**AlCl3 (C2/m): number of layers needed for a chosen electron affinity**

The question is at which number of layers the electron affinity of AlCl3 (C2/m) comes to 2.386 eV, within 0.008 eV. It is settled by LDA calculations run in GPAW. The crystal structures had been relaxed with r2SCAN+D3(BJ) before these calculations. The settings open to us are limited to 1, 2, 3 and 4 layers.

Starting at 1 layer: 2.197 eV. Result too low at the extreme setting used first. Only one side is left to try, starting with 2 layers: 2.319 eV. Not far enough yet. The next run, further along at 3 layers, gives 2.361 eV. The last step went the right way but not far enough, so the next run is at 4 layers, further on. It gives 2.381 eV. The search ends with this run, as the result lies within the tolerance.